The aim is to find the pressure at which the mean nearest-neighbour distance of Si (Pm-3m) reaches 2.5087 Å, within 0.0030 Å. This is determined by a series of PBE calculations in ABINIT. Within this study, a crystal can be evaluated at 0, 2.5, 5 and 10 GPa only.

Starting at 5 GPa, one obtains 2.4934 Å.

The result up to this point is too low. Given that pressure usually brings the atoms closer together, the setting 2.5 GPa is examined next. It gives 2.5108 Å. The result lies within the tolerance, so the search is concluded.